The question addressed was at which share of Mg replaced by Zn the maximum zone-centre vibration frequency of MgO (rock salt) attains 482.5 cm⁻¹, within 2.0 cm⁻¹. It was answered by SevenNet-l3i5 calculations performed with SevenNet. Calculations can be performed only at the following settings: 0, 25, 50, 75 and 100 %.

A first calculation was made at 75 %, yielding 438.7 cm⁻¹. The first value lies below the target. To establish which way to proceed, a second run was carried out at 100 %. The result was 411.6 cm⁻¹.

The last two results, joined by a straight line, place the target at about 35 %. At 25 %, the nearest setting available, 482.1 cm⁻¹ was obtained. The target of 482.5 cm⁻¹ is thus met within the tolerance, and the search is ended after three runs.